Calculations with PBE in GPAW serve to find the biaxial strain in the (010) plane at which the minimum direct gap of GaAlAs2 (C222) equals 1.01 eV within 0.02 eV. Calculations are available only at -1.5, 0, +1.5 and +3 %.

The first run, at 0 %, gives 0.94 eV. Since the value is too low and one run leaves the direction open, the next run is at -1.5 %, giving 1.01 eV. With this value inside the tolerance, no further runs are needed.